The search covers 11 crystals of space group P-4m2 and stops at one whose mean nearest-neighbour distance is 2.419 Å, within 0.040 Å. Calculations use PET-OMat-S in UPET, one candidate per run. For all candidates, the mean atomic mass is known beforehand:

| candidate | mean atomic mass (u) |
|---|---|
| Ca2AgAuSb4 | 109 |
| FeNi3Pt4 | 127 |
| Cr3Fe3Ni2C2 | 46 |
| La2ZnNiSb4 | 111 |
| LuMgZn3In3 | 92 |
| Ga3AsP2 | 58 |
| ZnSnP2 | 62 |
| Mo8N5 | 64 |
| MnAl2ReSi2 | 59 |
| MnCo4Ni3 | 58 |
| Zr2HfVO8 | 45 |

Among crystals of space group P-4m2, a higher mean atomic mass mostly goes with a larger mean nearest-neighbour distance, according to earlier results. This guides the choice of candidates.

1. Calculation of Ca2AgAuSb4 comes first and gives 3.050 Å.
2. Too high. The next candidate, MnAl2ReSi2, has a lower mean atomic mass of 59 u and gives 2.483 Å.
3. Since the value is above the target, a crystal with a lower mean atomic mass is chosen next. This is Ga3AsP2, at 58 u, and it gives 2.414 Å.

That is within the tolerance, which ends the search with this crystal.